How the pressure sets the change in volume per atom of AlRuBi2O6 (Fm-3m)

In this example, the question is at which pressure the change in volume per atom of AlRuBi2O6 (Fm-3m) reaches -3.499 %, within 0.100 %. To answer it, we run calculations with PBEsol in GPAW. Before you choose, check which settings are available. The calculations exist only for 2, 4, 6 and 8 GPa.

To begin, a run at 2 GPa yields -0.954 %. At this point the search has one direction open: the first run used an end setting and its value was too high. So 4 GPa is next, and it gives -1.868 %. From the last two runs, a linear estimate puts the target at roughly 7.6 GPa. We take 8 GPa, the nearest available setting, and obtain -3.568 %. We are now within the tolerance, which ends the search after three runs.